For Si2Ge2SnC (P3m1), the biaxial strain in the (0001) plane giving a strain normal to the plane of 0.30 % within 0.07 % is located with r2SCAN calculations in the unnamed code. The settings available for runs are limited to -2, -1, +1 and +2 %.

The calculation at -2 % yields 0.69 %. It is known that a crystal that is stretched in a plane usually gets thinner across it. With the current value too high, +1 % was therefore chosen next, and -0.32 % was obtained.

A linear estimate from the last two runs puts the target near -0.8 %. At -1 %, the closest setting available, 0.34 % is obtained. The target of 0.30 % is thus met within the tolerance, and the search is concluded after three runs.